### Screening crystals of space group C2/m that contain silicon for a chosen longitudinal speed of sound

Aim: find which of 14 crystals of space group C2/m that contain silicon reaches a longitudinal speed of sound of 5.904 km/s, give or take 0.090 km/s. Method PET-OMat-S, program UPET 0.3.1, one crystal at a time. Table of mean nearest-neighbour distance for the candidates, taken from earlier calculations:

```
candidate   mean nearest-neighbour distance (Å)
Ir3RuSi8                                   2.46
CoNi4Si10                                  2.33
NiWSi4                                     2.37
Si5Sn                                      2.40
Ti2SiGe                                    2.62
ZrHfCo4Si4                                 2.37
ZrVCo4Si4                                  2.33
Pt4SiGe                                    2.48
Pt6Si3Ge                                   2.50
HfW2Si6                                    2.64
Co3Ni2Si10                                 2.31
Hf2SiN3                                    2.06
CoNi2IrSi8                                 2.34
Si4Sn                                      2.40
```

I go by a trend from earlier results for crystals of space group C2/m that contain silicon: the ones with a larger mean nearest-neighbour distance mostly have a lower longitudinal speed of sound.

For ZrVCo4Si4, the first candidate, the longitudinal speed of sound is 6.791 km/s. Since the value is too high, I pick Pt4SiGe, whose mean nearest-neighbour distance is larger at 2.48 Å. Result: 4.182 km/s. That is below the target. I move to a smaller mean nearest-neighbour distance and take CoNi2IrSi8 (2.34 Å), which gives 6.033 km/s. Above target, so I go to NiWSi4, with a larger mean nearest-neighbour distance of 2.37 Å, and get 5.949 km/s. This crystal meets the target of 5.904 km/s, and the search is over.